### Finding the biaxial strain in the (001) plane that gives LaTiO3 (cubic perovskite) a chosen mean nearest-neighbour distance

At which biaxial strain in the (001) plane does the mean nearest-neighbour distance of LaTiO3 (cubic perovskite) come to 2.098 Å, within 0.002 Å? The following runs with PBEsol in Quantum ESPRESSO settle this. In this workflow the setting can take the values -2.4, -1.2, 0, +1.2 and +2.4 % and nothing in between.

We start at -2.4 % and obtain 2.082 Å. The current value is too low. Since stretching a crystal usually moves its atoms apart, the next setting has to lie on the side that corrects this, which is 0 %. It gives 2.116 Å.

A linear estimate based on the last two runs points to about -1.3 %. At -1.2 %, the closest setting available, we obtain 2.099 Å. With that, the target is reached within the tolerance and the workflow stops.

For reference, all of the runs are collected here in the order they were carried out.

```
strain (%)	mean nearest-neighbour distance (Å)
-2.4	2.082
0	2.116
-1.2	2.099
```